Target: a volume per atom of 16.3 Å³ for CaHfSO2 (P4/mmm), within 0.1 Å³. Variable: pressure. Method: PBE in VASP 6.6.1. The settings at which a run can be performed are 0, 3, 6 and 9 GPa, and no intermediate values are available.

The search starts at 0 GPa, which gives 17.1 Å³. The current value is too high. Since pressure lowers the volume per atom, the next run moves to 6 GPa, which gives 16.3 Å³. The value is within the tolerance. The search ends.